The aim is to identify which of 15 crystals of space group Fm-3m that contain fluorine has a band gap of 6.08 eV, within 0.20 eV. The band gap is calculated for one candidate at a time with HSE06@PBE in GPAW. The crystal structures used here had previously been relaxed with r2SCAN.

The candidates and their previously known mean atomic masses are as follows.

```
candidate,mean atomic mass (u)
LuYF6,47
CaSnF6,34
Rb2KInF6,44
Rb2NaAlF6,33
Cs2PbF6,65
BiF3,66
Cs2InAgF6,60
Rb2SiF6,35
Cs2RbBiF6,67
Cs2GeF6,50
RbKMg2F6,29
K2SiF6,24
K2PbF6,44
K3MoF6,33
Rb2GeF6,40
```

For crystals of space group Fm-3m that contain fluorine, earlier results indicate that the band gap is mostly smaller where the mean atomic mass is higher. The candidates are chosen on this basis.

The search begins with Rb2KInF6, giving 7.51 eV.

As the last result is too high, Cs2GeF6, with a higher mean atomic mass (50 u), was calculated next and gave 8.69 eV.

This step, with Cs2GeF6, went the wrong way despite the rule of thumb, and the mean atomic mass alone clearly does not settle the matter. The search is continued. Since the value was above the target, Cs2RbBiF6 was tried next, with a higher mean atomic mass of 67 u. The result was 6.12 eV.

The value falls within the tolerance, so the search was stopped at this crystal.